This entry records a search over strain along [001] under uniaxial stress for TaNbO5 (Pmn2_1). The target is a density of 6.13 g/cm³, within 0.01 g/cm³, and each run is a PBEsol calculation in GPAW. The available runs cover -3, -1.5, 0, +1.5 and +3 % and nothing in between.

I start at -1.5 % and get 6.10 g/cm³. With the value too low, I used what is known from physics: stretching a crystal usually lowers its density. That pointed me to -3 %, and the run gave 6.13 g/cm³. That is close enough, so no further runs were needed.